Among 11 crystals of space group C2 that contain oxygen, the search looks for an effective hole mass of 2.25 mₑ, within 0.05 mₑ. Each candidate receives its own calculation with PBE in VASP 6.6.1.

The following table gives the band gap of each candidate from earlier calculations.

| candidate | band gap (eV) |
|---|---|
| TaNbAg2O6 | 1.52 |
| Si3Ge2O10 | 4.40 |
| InB3O6 | 3.23 |
| SrHfAl6O12 | 3.37 |
| Na2TaNbO6 | 3.86 |
| SrCdAg4O4 | 0.54 |
| ZnCdP2O7 | 3.22 |
| ScGaSi2O7 | 3.99 |
| MgZn3Cd2O6 | 0.55 |
| CdSi2PbO7 | 1.09 |
| LuScTa2O8 | 3.85 |

In earlier results for crystals of space group C2 that contain oxygen, the effective hole mass is mostly larger when the band gap is larger. The candidates are chosen with this in mind. The first result, for TaNbAg2O6, is 1.42 mₑ. Since the value lies below the target, the search picks ZnCdP2O7, whose band gap of 3.22 eV is larger. It gives 1.68 mₑ. That is too low, so the next candidate has a larger band gap: Si3Ge2O10, with a band gap of 4.40 eV. It gives 2.34 mₑ. By a linear estimate, the target corresponds to a band gap of about 4.24 eV. Of the candidates left, ScGaSi2O7 with 3.99 eV comes closest and returns 2.23 mₑ. The search ends here, after four runs, with this crystal as the answer.